Task: find the biaxial strain in the (010) plane at which the strain normal to the plane of W3MoO12 (Pmm2) reaches 0.881 %, within 0.090 %. Calculations with SevenNet-l3i5 in SevenNet 0.13.0 answer this. The available settings are -1, -0.5, +0.5 and +1 %, and nothing in between can be run.

A first calculation at +0.5 % returns −0.437 %. Current value: too low. It is known that a crystal that is stretched in a plane usually gets thinner across it. Accordingly, −0.5 % comes next and gives 0.452 %. The last two results, joined by a straight line, point to about −0.98 %. At −1 %, the closest setting, the value is 0.909 %. This lies within the tolerance. Done in three runs.

All runs described above are listed below in the order they were made.

```
strain (%)  normal strain (%)
0.5                    −0.437
−0.5                    0.452
−1                      0.909
```